Among 12 crystals of the CsCl type, a crystal is sought with a linear thermal expansion coefficient at 300 K of 12.3 ×10⁻⁶/K, within a tolerance of 0.6 ×10⁻⁶/K. The linear thermal expansion coefficient at 300 K of each candidate is calculated in turn with PBEsol, using Quantum ESPRESSO. The shear modulus of each candidate is known from earlier calculations and is listed below.

```
candidate,shear modulus (GPa)
CuPd,54.7
InPd,33.9
YRh,37.4
LaIn,21.7
CaHg,23.8
BeRh,114.5
HfRu,105.0
LaTl,16.0
BaSr,6.1
ZrZn,50.4
CaCd,21.3
ReW,146.5
```

For crystals of the CsCl type, earlier results suggest that a higher shear modulus usually accompanies a smaller linear thermal expansion coefficient at 300 K, and the candidates are chosen with this in mind. The first calculation, for HfRu, gives a linear thermal expansion coefficient at 300 K of 6.1 ×10⁻⁶/K. To raise the result, the search moves to a lower shear modulus, selecting CuPd (54.7 GPa). The value obtained is 12.0 ×10⁻⁶/K. The result matches the target of 12.3 ×10⁻⁶/K, so this crystal is the one sought.